We want the biaxial strain in the (0001) plane at which Hf2Ti2AlN3 (P6_3/mmc) has a strain normal to the plane of -0.641 %, to within 0.100 %. The runs below use PBE in VASP. Only the settings -2, -1, +1 and +2 % can be used here, so any value in between has to be judged from these runs.

Run 1 is at -1 % and yields 0.688 %.

At this point the result is too high. It is known that a crystal that is stretched in a plane usually gets thinner across it. Following that, the next run uses +2 %, and the value there is -1.381 %.

Drawing a straight line through the last two results, the target falls at about +0.9 %. The nearest setting we can use is +1 %. It gives -0.706 %.

That meets the target within the tolerance, which ends the search after three runs.